A density of 3.936 g/cm³, within 0.200 g/cm³, is sought among 10 crystals of two elements. Candidates are calculated one after another with HSE06 in the unnamed code.

The table lists the candidates with their known mean atomic mass.

```
candidate     structure  mean atomic mass (u)
PdRu              P-3m1                   104
ZnTe        zinc blende                    96
ZnS              P6_3mc                    49
MgS           rock salt                    28
Ca2C       antifluorite                    31
Ta2O5              Cmmm                    63
ScN           rock salt                    29
PbTe          rock salt                   167
GeSn3             I-42d                   107
Cd2Ge3             C2/m                    89
```

Among crystals of two elements, a higher mean atomic mass mostly goes with a higher density, according to earlier results. The search made use of this. The first calculation, for Ta2O5, gives 7.634 g/cm³. The result is too high. The next crystal, MgS, has a lower mean atomic mass of 28 u. It yields 2.672 g/cm³. The last two results define a straight line. It reaches the target near a mean atomic mass of 37 u. Ca2C, with 31 u, is closest. It yields 2.483 g/cm³. The value for Ca2C moved away from the target, against expectation. The mean atomic mass is therefore not the whole story. The search goes on. With the value too low, ZnS is tried next for its higher mean atomic mass of 49 u. Result: 4.053 g/cm³. This crystal is therefore the one sought.